### A hunt through crystals that contain palladium for a given volume per atom

Candidate by candidate, MACE-MPA-0 calculations in MACE test 14 crystals that contain palladium for a volume per atom within 0.500 Å³ of 13.349 Å³. The search can draw on the mean atomic mass, known for all candidates and listed below.

| candidate | mean atomic mass (u) |
|---|---|
| CoNi2Pd3 (Amm2) | 82.60 |
| FePd4 (R-3m) | 96.30 |
| NiPd5C2 (C2) | 76.85 |
| FePdIr6 (P4/mmm) | 164.45 |
| LaPdSb2 (P4/nmm) | 122.21 |
| InAuPd3Sn (P3m1) | 124.96 |
| Co6NiPd (Pmm2) | 64.84 |
| NiPd3Pt2SiGe2 (Pm) | 104.61 |
| PdBi (rock salt) | 157.70 |
| Zr2Pd (I4/mmm) | 96.29 |
| AuPd2Sn (P-6m2) | 132.13 |
| Ni5Pd (P2/m) | 66.65 |
| GdPd3B (Pm-3m) | 97.46 |
| Fe3Pd5 (Pm) | 87.45 |

Earlier data on crystals that contain palladium suggest that the mean atomic mass and the volume per atom rise together: a higher mean atomic mass mostly comes with a larger volume per atom. The choice of candidates follows this. The search starts with AuPd2Sn. Its volume per atom is 18.506 Å³. Since the value lies above the target, we choose Zr2Pd for its lower mean atomic mass, 96.29 u. Its result is 19.999 Å³. Here the rule of thumb fails: Zr2Pd lands further from the target, and the mean atomic mass proves only a rough guide. The search continues. To bring the value down, we try Co6NiPd, with a mean atomic mass of 64.84 u, which is lower. It returns 11.543 Å³. On a straight line, the target sits at a mean atomic mass around 71.56 u. We pick Ni5Pd, whose mean atomic mass of 66.65 u comes closest, and obtain 11.762 Å³. The result falls short. The next candidate, NiPd5C2, has a higher mean atomic mass of 76.85 u and yields 12.982 Å³. This crystal fits the target, and the search finishes after five runs.